# Adjusting biaxial strain in the (11-20) plane to set the maximum zone-centre phonon frequency without LO shift of InN (wurtzite)

The question was at which biaxial strain in the (11-20) plane the maximum zone-centre phonon frequency without LO shift of InN (wurtzite) reached 549 cm⁻¹, within 1 cm⁻¹. It was answered with PBE calculations in CP2K. Runs were available for -2.25, -1.5, -0.75 and 0 %, and only for these.

The run at −2.25 % came first and yielded 556 cm⁻¹. The value from the first run was too high. That run had used an extreme setting, so all remaining settings lay on one side of it, and −0.75 % came next, giving 545 cm⁻¹. A linear estimate from the last two runs put the target at about −1.30 %. The run was made at −1.5 %, the closest setting available, and gave 551 cm⁻¹. No setting met the tolerance. The target of 549 cm⁻¹ lay between the results for the neighbouring settings −1.5 % and −0.75 %, but neither was close enough. The closest was −1.5 %, with 551 cm⁻¹, and a straight line between the two results reached the target at about −1.25 %.